We sought the biaxial strain in the (010) plane at which the strain normal to the plane of AlAuSb4O12 (P2/m) reaches -0.60 %, within 0.10 %, using PET-MAD-S 1.6 calculations in UPET. Runs are available at -1.6, -0.8, +0.8 and +1.6 % and at no other settings.

Starting at -1.6 %, we obtain 1.48 %. Because a crystal that is stretched in a plane usually gets thinner across it, a result that is too high points towards -0.8 %. The calculation at that setting gives 0.74 %. A linear estimate based on the last two points places the target near +0.65 %. We therefore ran at +0.8 %, the closest setting available, and obtained -0.67 %. This meets the target within the tolerance, and the search is therefore complete.